This memo tracks a search on CsPbCl3 (cubic perovskite). The share of Cl replaced by I is varied until the volume per atom is 41.1 Å³ within 0.7 Å³. All runs use r2SCAN in VASP 6.6.1. The run grid is fixed at 0, 33.3, 66.7 and 100 %. Points between these settings cannot be run.

At 100 %, the first calculation gives 51.2 Å³. The first run used a setting at the end of the range. Its result was too high. Only settings on one side remain. The next run uses 33.3 %. It gives 41.3 Å³. That meets the target of 41.1 Å³ within the tolerance. No further runs are needed.